# PdPtSi2 (Pmn2_1): adjusting the biaxial strain in the (001) plane to match a given volume per atom

In this exercise we ask at which biaxial strain in the (001) plane the volume per atom of PdPtSi2 (Pmn2_1) reaches 14.80 Å³, within 0.02 Å³. We answer it with PET-OMat-S calculations in UPET. The available settings are limited to -3, -2, -1 and 0 %.

Our first try is at 0 %, and it comes out at 15.21 Å³.
The current value is too high, and stretching a crystal usually gives it more volume. Both together point to −1 % as the next setting. Running it gives 15.06 Å³.
Drawing a straight line through the last two points, we expect the target near −2.7 %. We run the closest setting, −3 %, and get 14.80 Å³.
That is within the tolerance of the target, so no further runs are needed.

All of the runs so far are collected in the following table, listed in the order they were made.

| strain (%) | volume per atom (Å³) |
|---|---|
| 0 | 15.21 |
| −1 | 15.06 |
| −3 | 14.80 |